Finding the pressure that gives AlGa6Sb7 (Imm2) a chosen mean nearest-neighbour distance

This section records a search for the pressure at which the mean nearest-neighbour distance of AlGa6Sb7 (Imm2) equals 2.634 Å to within 0.004 Å. All runs used r2SCAN in VASP. The answer has to come from runs at 0, 1.5, 3 and 6 GPa, as I cannot run at any other setting.

My first run was at 0 GPa, and the result is 2.656 Å.

The current value is too high. From physics, pressure usually brings the atoms closer together. The next setting is therefore 1.5 GPa, and there the value is 2.634 Å. With this result the search is finished, after two runs in total.